Search over pressure for the mean nearest-neighbour distance of HfNiSi (half-Heusler)

Target: mean nearest-neighbour distance of HfNiSi (half-Heusler) at 2.41 Å ± 0.01 Å. Variable: pressure. Method PET-OMat-S+D3(BJ), program UPET. Runs are available only at 0, 4, 8 and 16 GPa.

First run at 0 GPa gives 2.47 Å. Value so far is too high. Since pressure usually brings the atoms closer together, the next setting is 4 GPa, which gives 2.46 Å.

Still short of the target. Further on at 8 GPa gives 2.44 Å. A line through the last two results gives about 14.0 GPa. Nearest setting is 16 GPa, result 2.41 Å. The result is close enough to 2.41 Å. Search ends.